## Looking through films with (001) faces for the right electron affinity

In this example we search 11 films with (001) faces for one with an electron affinity of 2.7 eV, within 0.1 eV. Each candidate's electron affinity is calculated in turn with WC in Quantum ESPRESSO. These calculations start from crystal structures that had been relaxed with another method, namely PBEsol. Here is the band gap of each candidate, as found in earlier calculations.

| candidate | crystal structure | film | band gap (eV) |
|---|---|---|---|
| SiGe2Br(001) | – | 10 Å, H-capped, Br at the surface | 0.6 |
| Si(001) | diamond | 5.4 Å, H-capped | 1.9 |
| GeO2(001) | – | 7 Å, Ge at the surface | 0.6 |
| MgWO4(001) | P2/c | 9.9 Å | 3.2 |
| HfO2(001) | rutile | 6.4 Å | 4.2 |
| YNbO4(001) | P2/c | 10.5 Å | 3.5 |
| ZrO2(001) | P2_1/c | 10.4 Å | 3.6 |
| RbF(001) | rock salt | 14.0 Å | 5.0 |
| SiGe2H(001) | – | 10 Å, H-capped, H at the surface | 0.8 |
| ZrTiO4(001) | P2/c | 10.2 Å | 2.3 |
| TiO2(001) | I4_1/amd | 12.0 Å | 1.4 |

Earlier results for films with (001) faces show that those with a larger band gap mostly have a smaller electron affinity. We use this to guide our choice.

The first candidate is MgWO4(001). Its electron affinity comes out as 4.0 eV. Since the value is too high, we look for a larger band gap. HfO2(001) has 4.2 eV, and its result is 2.2 eV. A linear estimate from the last two results suggests a band gap of about 3.9 eV. Among those left, ZrO2(001) is nearest at 3.6 eV. Its result is 3.5 eV. Here the search finishes, and it has not turned up the crystal we wanted. Based on our results and on the rule used to choose candidates, a band gap between 3.6 eV and 4.2 eV would be expected, but none of the candidates still untried has one. Of everything we computed, HfO2(001)'s value of 2.2 eV was the closest.